# Search over biaxial strain in the (001) plane for a chosen strain normal to the plane of CoCu4IrWMo (Amm2)

The question is which biaxial strain in the (001) plane brings the strain normal to the plane of CoCu4IrWMo (Amm2) to -0.6 %, within 0.1 %. Each run uses PBEsol in VASP 6.6.1. Only the settings -1, -0.5, +0.5 and +1 % are available for runs.

Run one: -0.5 %, with 0.6 %.

It is known that a crystal that is stretched in a plane usually gets thinner across it. With the current value too high, the next setting is +0.5 %, giving -0.6 %.

That is close enough to -0.6 %, within tolerance, so no further run is made.